Adjustment of share of Ge replaced by Sn toward a set density for GeSe2 (I-42d)

The target was a density of 4.939 g/cm³ for GeSe2 (I-42d), within 0.010 g/cm³, reached by varying the share of Ge replaced by Sn. The calculations used PBEsol in the unnamed plane-wave code. Runs were possible only at 0, 25, 50, 75 and 100 %.

At 0 %, the first run gave 4.751 g/cm³. Since the opening run sat at the edge of the available settings and came out too low, only one direction was left to search. 25 % followed and returned 4.811 g/cm³. A linear estimate from the last two runs put the target near 78 %. The run at 75 %, the closest setting available, gave 4.964 g/cm³. The runs at 25 % and 75 % fell on either side of the target. A run at 50 %, between the two, gave 4.896 g/cm³. The search ended without a match. Neighbouring settings 50 % and 75 % bracketed 4.939 g/cm³, yet both missed the tolerance. 75 % came nearest with 4.964 g/cm³, and a straight line between the two results crossed the target near 66 %.

For reference, each run is listed below in order of execution.

```
share replaced (%)  density (g/cm³)
0                             4.751
25                            4.811
75                            4.964
50                            4.896
```